Here the question is which of 10 films with (11-20) faces reaches an electron affinity of 3.331 eV, within 0.030 eV. We answer it by calculating one candidate after another with PBE in GPAW. All calculations start from structures that LDA had already relaxed. Earlier calculations supply the band gap for all candidates, and the table below lists them.

| candidate | crystal structure | film | band gap (eV) |
|---|---|---|---|
| Al2Ga2In2As5N(11-20) | – | 8 Å, N at the surface | 1.020 |
| AlGaO3(11-20) | R3c | 4.9 Å | 2.129 |
| GaBP2(11-20) | R3m | 3.5 Å | 1.594 |
| InCuO2(11-20) | P6_3/mmc | 4.9 Å | 0.274 |
| Na2BrCl(11-20) | R-3m | 15.9 Å | 4.131 |
| LiBSe2(11-20) | P3m1 | 3.5 Å | 2.273 |
| Al2Ga2In2As5P(11-20) | – | 8 Å, P at the surface | 1.157 |
| MgCdTe2(11-20) | P3m1 | 9.1 Å | 2.188 |
| LiZnSb(11-20) | P6_3mc | 6.5 Å | 0.306 |
| Si3GeSnC3(11-20) | P3m1 | 6.7 Å | 0.375 |

The choice follows a trend from earlier results for films with (11-20) faces: those with a larger band gap mostly have a smaller electron affinity.

1. For the first candidate, Na2BrCl(11-20), the calculation gives 1.881 eV.
2. To raise the result, the next candidate is GaBP2(11-20), whose band gap of 1.594 eV is smaller. It gives 3.879 eV.
3. A straight line through the last two results puts the target at a band gap of about 2.290 eV. Of the candidates left, LiBSe2(11-20) comes nearest with 2.273 eV, and it gives 3.323 eV.

This crystal is the one the search looks for, so the search ends.